Goal: the biaxial strain in the (0001) plane that brings the effective electron mass of LaYBr3Cl3 (P-6) to 1.228 mₑ, within 0.007 mₑ. Each run is a calculation with LDA in CP2K. Structural relaxation was done beforehand with PBE. Runs are possible only at the following settings: 0, +0.75, +1.5 and +2.25 %.

First run: at 0 %, the value is 1.140 mₑ.

Only one direction is open now. The first run used the setting at the edge of the range and fell short, so the next run uses +0.75 %. Its result is 1.184 mₑ.

Linearly, the last two runs point to about +1.50 %. The run at +1.5 %, as close as the settings allow, gives 1.228 mₑ.

With this result inside the tolerance, the search is complete after three runs.